Suppose we need Ru (hcp) with a uniaxial stress of 8.04 GPa, within 0.80 GPa. Which strain along [0001] under uniaxial stress achieves this? Calculations with GFN1-xTB in tblite 0.8.0 will tell. Calculations are available only at the following settings: -2, -1, +1 and +2 %.

The first run, at −2 %, gives −8.96 GPa.
Recall that more stretching needs more tensile stress. The value so far being too low, the next run takes +1 %, and the result is 4.04 GPa.
Next, a straight line through the two latest points suggests about +1.9 %. The nearest available choice, +2 %, yields 7.87 GPa.
Since this result is within the tolerance of the target, no further run is needed.

Gathered in one place, the runs of this exercise are listed below in the sequence in which they were made.

| strain (%) | uniaxial stress (GPa) |
|---|---|
| −2 | −8.96 |
| 1 | 4.04 |
| 2 | 7.87 |